Goal: find, among 12 crystals of space group P4/mmm, a crystal whose density is 14.5 g/cm³ give or take 0.3 g/cm³. Method: PBE, code: unnamed code, one crystal per run. We have the mean atomic mass for all candidates in hand. Here it is.

\begin{tabular}{lr}
\hline
candidate & mean atomic mass (u) \\
\hline
Sc2SiF2 & 31.20 \\
Hf2WS2 & 120.99 \\
Ca3H2C & 22.38 \\
CaScB2 & 26.66 \\
GaIn3Sb2N2 & 85.71 \\
AlIn2Sb3 & 103.65 \\
TaRu & 141.01 \\
Nb2B3C & 38.38 \\
ZrHfS3 & 73.18 \\
Pd3Bi2Br & 136.19 \\
Sc2SnS & 60.17 \\
NbGa2N2 & 52.07 \\
\hline
\end{tabular}

Among crystals of space group P4/mmm, a higher mean atomic mass mostly goes with a higher density, according to earlier results. This tells us where to look first.

For AlIn2Sb3, the first candidate, the density is 5.4 g/cm³. Too low. The next candidate is TaRu, with a higher mean atomic mass of 141.01 u, and it gives 14.6 g/cm³. That is close enough to 14.5 g/cm³, and this crystal is the one we were after.